Which share of Te replaced by Se gives the target volume per atom in Zn4Cd2Te3S3 (Cm)

The question is what share of Te replaced by Se brings the volume per atom of Zn4Cd2Te3S3 (Cm) to 24.7 Å³, give or take 0.1 Å³. It is settled by MACE-MPA-0 calculations in MACE 0.3.16. The choice is restricted to 0, 33.3, 66.7 and 100 %.

Starting at 100 %, the value comes out at 23.8 Å³. The first run used the setting at one end of the range, and its value was too low. Only settings on one side remain, so 66.7 % is next. It gives 24.7 Å³. This is close enough, and the search ends.